The biaxial strain in the (001) plane at which SnO2 (rutile) reaches the maximum zone-centre phonon frequency without LO shift I was after

My question here is simple: what biaxial strain in the (001) plane brings the maximum zone-centre phonon frequency without LO shift of SnO2 (rutile) to 708 cm⁻¹, give or take 3 cm⁻¹? To find out, I ran SevenNet-l3i5 calculations in SevenNet. I could only run the calculations at -2, -1, 0, +1 and +2 %, so the answer has to come from those settings.

At 0 %, the result is 724 cm⁻¹. That is too high, and one run does not tell me which way to go, so I tried −1 % next. It gives 740 cm⁻¹.

A straight line through the last two runs reaches the target at about +1.0 %. The nearest setting available is +1 %, and it gives 707 cm⁻¹. This is within the tolerance, so the search is over.